The question is at which pressure the band gap of WMo3Se2S6 (Cm) reaches 0.437 eV, within 0.020 eV. Calculations with PBE+D3(BJ) in VASP are used to answer it. Calculations are available only at 0, 2, 4 and 6 GPa.

The search begins at 6 GPa, which yields 0.406 eV.

The opening run, at an outermost setting, returned a value below the target. All remaining candidates lie on one side of it. The search continues with 2 GPa, which gives 0.588 eV.

The results at 2 GPa and 6 GPa bracket the target. A run at 4 GPa, which lies between them, gives 0.490 eV.

No available setting meets the target of 0.437 eV. The results for 4 GPa and 6 GPa lie on either side of it. 6 GPa comes closest, at 0.406 eV. Linear interpolation places the target near 5.3 GPa.